# Selection of a crystal of prescribed band gap from films that contain nitrogen

Which of 10 films that contain nitrogen has a band gap of 0.588 eV (tolerance 0.090 eV)? Candidates are evaluated sequentially with r2SCAN in the unnamed code. Earlier calculations give the mean nearest-neighbour distance of each candidate:

```
candidate         crystal structure    film  mean nearest-neighbour distance (Å)
Ba6NO3F2(010)                  C2/m   5.9 Å                                2.585
AlBPN(11-20)                   P3m1   6.3 Å                                1.692
InN(11-20)                 wurtzite   5.4 Å                                2.094
LiGe2N3(110)                 Cmc2_1  14.3 Å                                1.842
ScCu2N2Cl(11-20)              P-6m2   4.8 Å                                1.977
V3GeN(110)                     Cmcm   5.7 Å                                2.005
Ti6NO2(11-20)                 P-31m   7.7 Å                                2.033
CdGeN2(010)                  Pna2_1  13.7 Å                                1.929
Ti2N(001)                    rutile   4.6 Å                                1.955
Sc2InN3(10-10)                P-3m1  11.2 Å                                2.126
```

For films that contain nitrogen, a smaller band gap is mostly found together with a larger mean nearest-neighbour distance, according to earlier results. Candidates are chosen accordingly. For LiGe2N3(110), the first candidate, the calculated band gap is 2.976 eV. Since the result is too high, the next candidate has a larger mean nearest-neighbour distance. Sc2InN3(10-10), with 2.126 Å, gives 0.464 eV. The last two points, taken as linear, give a mean nearest-neighbour distance of about 2.112 Å for the target. The nearest remaining candidate, InN(11-20) with 2.094 Å, gives 0.556 eV. With this result, the crystal matching the target of 0.588 eV is found.